**Finding a target substitution energy among tin-doped crystals**

We have 13 tin-doped crystals. We want one whose substitution energy is 5.3 eV, give or take 0.2 eV. The substitution energy comes from PET-OMat-S+D3(BJ) calculations in UPET 0.3.1, one crystal after another.

The table lists the change in volume per atom for each candidate. These values come from earlier calculations.

| candidate | crystal structure | defect | change in volume (%) |
|---|---|---|---|
| AlGa5As3P3 | Cm | Sn-doped, cell of 36 atoms | 1.6 |
| LaAlO3 | R-3c | Sn-doped, cell of 40 atoms | 3.3 |
| Ta2Nb2AsP3 | C2 | Sn-doped, cell of 32 atoms | 1.5 |
| GeC7 | P-43m | Sn-doped, cell of 64 atoms | 1.4 |
| CaLiSb | P4/nmm | Sn-doped, +1% biaxial strain in the (001) plane, cell of 24 atoms | 0.0 |
| LuAl2BiO6 | R3 | Sn-doped, cell of 40 atoms | −0.3 |
| InB3Sb2P2 | R3m | Sn-doped, cell of 32 atoms | 0.0 |
| ScZnInO4 | R3m | Sn-doped, cell of 28 atoms | 0.4 |
| Ba2Ge | Pnma | Sn-doped, cell of 24 atoms | 1.5 |
| Al3GaB2N6 | Cm | Sn-doped, cell of 36 atoms | 2.3 |
| MgZn4O5 | I4/mmm | Sn-doped, cell of 50 atoms | 2.6 |
| Ga2SeS | P-6m2 | Sn-doped, cell of 32 atoms | 0.9 |
| Al5As2P3 | R3m | Sn-doped, cell of 40 atoms | 1.2 |

Among tin-doped crystals, earlier results link change in volume per atom and substitution energy: those with a larger change in volume per atom mostly have a higher substitution energy. This helps us pick.

The search begins with Sn-doped AlGa5As3P3, which gives 1.7 eV. The result is below the target. Next: a crystal with a larger change in volume per atom, namely Sn-doped LaAlO3 (3.3 %). Result: 5.4 eV. So the search ends with this crystal, close enough to 5.3 eV.